### Adjustment of biaxial strain in the (0001) plane to reach the required band gap of W2MoS6 (P3m1)

This memo records a search for the biaxial strain in the (0001) plane at which W2MoS6 (P3m1) has a band gap of 1.121 eV, within 0.030 eV, using r2SCAN in VASP 6.6.1. The geometries used here come from an earlier relaxation with r2SCAN+D3(BJ). The set of permitted settings is -3, -1.5, 0, +1.5 and +3 %. Runs outside this set are not possible.

Run 1 at +1.5 %: 0.603 eV. With the value too low and no direction yet known, the next setting is −1.5 %. Result: 1.136 eV. This is within tolerance of the target, and the search ends.